Using r2SCAN in the unnamed plane-wave code, I searched for the uniaxial strain along z at which the minimum direct gap of BAs (zinc blende) equals 3.13 eV, within a tolerance of 0.02 eV. Runs are possible only at the following settings: -3, -2.5, -2, -1.5, -1, -0.5 and 0 %.

At 0 %, the first calculation gave 3.44 eV. With the extreme setting of the first run giving too high a result, every remaining candidate lay on a single side of it. Of these, −1.5 % was tried next, and the calculation returned 3.28 eV. Drawing a straight line through the last two results, one arrives at about −2.91 %. The closest setting available is −3 %, and it gave 3.13 eV. As this is within the tolerance, no further runs were needed. The search took three runs in total.